To find a crystal among 9 crystals of space group P6_3/mcm whose elastic constant C11 equals 170.16 GPa within 6.00 GPa, we calculated the elastic constant C11 candidate by candidate using PET-OMat-S in UPET.

Earlier calculations provide the volume per atom for each candidate, and these values are collected in the following table.

```
candidate  volume per atom (Å³)
Hf3Ga3Mo2                17.663
Th5Sn3                   31.269
Ti2V3Ge3                 15.031
Zr3Ti2Ge3                18.265
Ta5C6                    11.966
Mn5Ga3                   14.016
Nb5As6                   19.060
Zr3W2Si3                 17.104
Ta5P6                    16.764
```

Among crystals of space group P6_3/mcm, earlier results indicate that a larger volume per atom is mostly accompanied by a lower elastic constant C11. This relation was used to select the next candidate.

The initial calculation, for Nb5As6, gives 144.21 GPa.

As the value lies below the target, the search continued with Hf3Ga3Mo2, which has a smaller volume per atom of 17.663 Å³ and gives 243.83 GPa.

A straight line through the last two results puts the target at a volume per atom of about 18.696 Å³. Of the candidates left, Zr3Ti2Ge3 comes nearest, with 18.265 Å³. It gives 242.11 GPa.

With the aim of reaching 170.16 GPa, the search was guided by a rule that, together with the values computed so far, narrows the volume per atom of the wanted crystal to between 18.265 Å³ and 19.060 Å³. Since no candidate left untried has a volume per atom in this window, the search stops at this point. In three runs, the nearest value was 144.21 GPa, found for Nb5As6.